Which of the crystals of space group P3m1 that contain arsenic has the wanted longitudinal speed of sound

Problem: which of 12 crystals of space group P3m1 that contain arsenic has a longitudinal speed of sound of 4.29 km/s, to within 0.10 km/s? We calculate the longitudinal speed of sound with MACE-MPA-0 in MACE 0.3.16, one candidate at a time.

As a guide we use the mean atomic mass, known for all candidates and listed below.

| candidate | mean atomic mass (u) |
|---|---|
| Al3AsPN | 33.47 |
| Al4B4As3P5 | 33.18 |
| Al3InAs2N2 | 46.70 |
| In8Sb3As3P2 | 98.16 |
| Ga8Sb3As3P2 | 75.61 |
| Ga6As3P2N | 59.92 |
| Al3In3As2N4 | 52.61 |
| Al8Sb3As3P2 | 54.24 |
| TaNbAsP | 94.94 |
| In2AsP | 83.88 |
| AlGa5Sb3As3 | 80.47 |
| SrZn2SbAs | 83.01 |

Earlier results for crystals of space group P3m1 that contain arsenic show that those with a higher mean atomic mass mostly have a lower longitudinal speed of sound. We use this to decide which candidate to try next. The first calculation, for Al3AsPN, gives 6.71 km/s. That is too high, so the next candidate has a higher mean atomic mass: In2AsP, with 83.88 u. It gives 4.30 km/s. That makes it the crystal we set out to find.